Search for InN (zinc blende): at what thickness of a film with (110) faces is the electron affinity equal to 4.65 eV, within 0.04 eV? Each run is a PBE calculation in SIESTA. Before these calculations, all structures had been relaxed with PBEsol. Runs are available only at 3.5, 7, 10.6 and 14.1 Å.

Run 1 at 10.6 Å gives 4.56 eV. The result is too low. One point does not give a direction. So the next run is at 7 Å, giving 4.40 eV.

The last step moved away from the target. A run on the other side, at 14.1 Å, gives 4.65 eV. That is close enough to 4.65 eV. Search done after three runs.